The question addressed here is the biaxial strain in the (010) plane needed for the band gap of CdTiO3 (Pna2_1) to reach 2.225 eV within 0.009 eV. It is answered by PBEsol calculations run in VASP 6.6.1. Calculations are available only at -2.25, -1.5, -0.75 and 0 %.

The initial run is made at 0 % and gives 2.381 eV. A value that is too high at the extreme setting of the range leaves only one direction open. The search continued with -0.75 % and obtained 2.320 eV.

A straight line through the previous two results crosses the target at about -1.92 %. Taking the nearest available setting, -2.25 %, yields 2.200 eV. With the target bracketed by -2.25 % and -0.75 %, the next calculation uses -1.5 %, yielding 2.245 eV. The search ends without a suitable setting. The target 2.225 eV lies between the results for the neighbouring settings -2.25 % and -1.5 %, but neither falls within the tolerance. The closest is -1.5 %, with 2.245 eV, and a straight line between the two results reaches the target at about -1.83 %.